Screening crystals of three elements by effective electron mass

The task: find one of 13 crystals of three elements whose effective electron mass is 0.91 mₑ, within 0.04 mₑ. We calculate candidates one by one with LDA in VASP 6.6.1. Before these calculations we relax all structures with PBEsol. Earlier calculations give the band gap of each candidate. The table lists them.

\begin{tabular}{lr}
\hline
candidate & band gap (eV) \\
\hline
ZrHfO4 (Pnc2) & 4.36 \\
K2PbO3 (Cmcm) & 1.09 \\
ScInO3 (R32) & 2.86 \\
Al2AsP (R3m) & 1.26 \\
ScTaO4 (Pmn2\_1) & 3.99 \\
ScInN2 (Fd-3m) & 1.61 \\
ZrHf3O8 (I-42m) & 4.29 \\
GaIn6P7 (R3m) & 0.36 \\
InAuS3 (Cc) & 1.16 \\
ScBN2 (P-4m2) & 0.48 \\
YOF (R-3m) & 4.88 \\
Ti2N2O (Cmc2\_1) & 2.04 \\
Ta2ZnO6 (P4\_2/mnm) & 2.72 \\
\hline
\end{tabular}

We draw on earlier results for crystals of three elements. In these, a larger band gap mostly means a larger effective electron mass. That steers the choice.

The first candidate is ZrHfO4. Its effective electron mass comes out as 1.22 mₑ.

Above the target. Next comes Ta2ZnO6, with a smaller band gap of 2.72 eV. It gives 0.90 mₑ.

This is the crystal we are looking for, so the search ends.